**Data on CdS (rock salt): share of Cd replaced by Mg and the resulting lattice parameter a**

The aim is to find the share of Cd replaced by Mg at which the lattice parameter a of CdS (rock salt) reaches 5.495 Å, to within 0.010 Å. The lattice parameter a is calculated with PBE in VASP 6.6.1. Calculations are available only at the following settings: 0, 25, 50, 75 and 100 %.

The first run, at 50 %, gives 5.383 Å. This is too low, and one run does not show which way to move, so a second run is made at 0 %. It gives 5.500 Å. This value is acceptable, being within the tolerance, and the search concludes with two runs in all. An interpolation between the runs places exactly 5.495 Å at about 2.1 %.